For ZnAgPt2 (P4/mmm), the biaxial strain in the (001) plane is sought that brings the volume per atom to 15.45 Å³, within 0.02 Å³, using PBE calculations in VASP. No setting other than -3, -2, -1 and 0 % can be run.

The first run, at 0 %, gives 15.66 Å³. So far the result is too high. Because stretching a crystal usually gives it more volume, the search moves to -1 %. The result there is 15.56 Å³.

The linear estimate from the last two runs is about -2.1 %. The closest setting available is -2 %, which gives 15.46 Å³. That result meets the target of 15.45 Å³ within the tolerance. The search stops after three runs.